### Searching crystals of three elements for a target transverse speed of sound

The question here is which of 13 crystals of three elements has a transverse speed of sound of 2.422 km/s, within 0.060 km/s. The transverse speed of sound is calculated with MACE-MPA-0 in MACE, one candidate at a time.

Each candidate's mean atomic mass is known in advance and appears in the table below.

```
candidate         structure  mean atomic mass (u)
CoPtSi2              Pmn2_1                 77.55
Co3Ge2Se2              R-3m                 68.57
Mg2SeS                 R-3m                 39.91
HfVN2                P4/mmm                 64.36
BaPt4Si4               I4/m                114.44
YBO3       cubic perovskite                 29.54
TiAlCo4               F-43m                 51.76
GaInO3                  R3c                 46.51
Sc2ZnO4                 R3m                 31.33
NiPdGe2              Pmn2_1                 77.59
Mn2TeS                P-6m2                 67.38
Ga5As4P                  Cm                 67.93
Zn2SnO4              spinel                 44.78
```

The choice is guided by what earlier results show for crystals of three elements: where the mean atomic mass is higher, the transverse speed of sound is mostly lower. The search begins with YBO3, and the result is 5.069 km/s. The result lies above the target, so the search moves to a higher mean atomic mass. BaPt4Si4, at 114.44 u, gives 2.408 km/s. This crystal meets the target of 2.422 km/s, and the search stops after two runs.